For SrAlGe (P-6m2), the share of Al replaced by Ga is sought at which the volume per atom equals 24.79 Å³ to within 0.03 Å³. The runs are done with r2SCAN in the unnamed plane-wave code. Runs are available only at 0, 25, 50, 75 and 100 %.

At 50 %, the first result is 25.16 Å³. The value is above the target. To find the direction, a second run is made at 75 %, giving 25.00 Å³. The change was in the right direction but too small. Going further, to 100 %, gives 24.81 Å³. The value is close enough to the target, so no further run is needed. The search took three runs.